Adjusting the mean nearest-neighbour distance of Cr3Mo (Cmmm) by strain along [010] under uniaxial stress

We want to find the strain along [010] under uniaxial stress at which the mean nearest-neighbour distance of Cr3Mo (Cmmm) comes to 2.4311 Å, to within 0.0004 Å, and use PBEsol calculations in VASP 6.6.1 for this purpose. Runs exist for 0, +1, +2 and +3 % and for no other settings, so the question has to be answered on this grid.

A first calculation at +1 % yields 2.4329 Å. The result is too high, but from one point we cannot yet see the direction. A second run at +2 % gives 2.4311 Å. With this value inside the tolerance, the search is complete after two runs.